## Biaxial strain in the plane normal to [001] needed for a given volume per atom in ScAl3 (Cu3Au type)

Target: a volume per atom of 17.7 Å³ ± 0.1 Å³ for ScAl3 (Cu3Au type). Setting varied: biaxial strain in the plane normal to [001]. Method: r2SCAN, run in the unnamed plane-wave code. Only the settings -1.17, 0, +0.93, +1.43 and +2.33 % are available for runs.

The first run, at 0 %, gives 17.1 Å³. The result so far is too low. As stretching a crystal usually gives it more volume, the search moves to +0.93 %, which yields 17.3 Å³. The last two runs give a linear estimate of about +2.79 %. At +2.33 %, the nearest available setting, the result is 17.7 Å³. The target 17.7 Å³ is met within the tolerance, and the search ends.